Target: band gap of SrZrO3 (Pnma) at 3.556 eV ± 0.010 eV. Variable: biaxial strain in the (001) plane. Method PBEsol, program Quantum ESPRESSO 7.5. Runs are available only at 0, +0.75, +1.5 and +2.25 %.

Run 1, at 0 %: 3.755 eV.
Result of the first run is above the target. That run already sat at the limit of the range, so the search can only move one way. +0.75 % gives 3.729 eV.
Right direction, not far enough. Next at +1.5 %: 3.640 eV.
A line through the last two results gives about +2.21 %. Nearest setting is +2.25 %, result 3.551 eV.
That meets the tolerance. No further runs needed.